For ZnSe (zinc blende), the mean nearest-neighbour distance should be 2.420 Å, within 0.001 Å. Which biaxial strain in the (110) plane gives this? PET-OMAD-S calculations in UPET 0.3.1 are used to find out. The choice of setting is limited to -2.25, -1.5, -0.75 and 0 %.

First run: -2.25 %. Result: 2.410 Å.

The value so far is too low. We know that stretching a crystal usually moves its atoms apart. So the next setting is -0.75 %. It gives 2.430 Å.

From the last two runs, a straight line puts the target at about -1.50 %. The nearest setting is -1.5 %. There we get 2.420 Å.

This is within the tolerance of the target value. We stop here after three runs.